Using PET-MAD-S 1.6 in UPET, we search for the biaxial strain in the (0001) plane that brings the mean nearest-neighbour distance of MgZnO2 (R3m) to 1.975 Å, accepting any result within 0.001 Å. The calculations can be done at 0, +0.8, +1.6 and +2.4 % and at no other settings.

A first run at 0 % yields 1.970 Å. Our current value was too low. Physics helps here: stretching a crystal usually moves its atoms apart. That fixes the side of the next setting, +1.6 %, and the run there gave 1.979 Å. The last two runs define a straight line that crosses the target at about +0.89 %. At +0.8 %, the closest setting we can use, the result is 1.975 Å. That meets the target of 1.975 Å within the tolerance, which ends the search after three runs.